The Young's modulus of crystals of space group Pmm2 that contain nitrogen: a search for a target value

The task is to find a crystal with a Young's modulus of 134.21 GPa among 9 crystals of space group Pmm2 that contain nitrogen. A result within 6.00 GPa counts. We run PET-OMat-S in UPET 0.3.1, one candidate at a time.

We already know the volume per atom of every candidate from earlier calculations. Here they are.

| candidate | volume per atom (Å³) |
|---|---|
| Nb3MoN4 | 10.9 |
| TaMoN2 | 10.6 |
| Ga3InSbN3 | 16.0 |
| HfTaNb2N4 | 11.0 |
| TaWCN | 10.8 |
| NbMoN2 | 10.6 |
| ZrNb3N4 | 11.2 |
| TaNbV2N4 | 9.9 |
| VMoN2 | 9.4 |

For crystals of space group Pmm2 that contain nitrogen, past results show a trend. When the volume per atom is larger, the Young's modulus is mostly lower. We let this guide the search. The first candidate is VMoN2. Its Young's modulus comes out at 498.65 GPa. Since the value exceeds the target, the next candidate should have a larger volume per atom. This is ZrNb3N4, at 11.2 Å³, which yields 394.10 GPa. From a straight line through the last two results, we expect the target near a volume per atom of 15.7 Å³. Among those left, Ga3InSbN3 is nearest, with 16.0 Å³. There we get 135.04 GPa. We have found the crystal we were looking for. The search is over.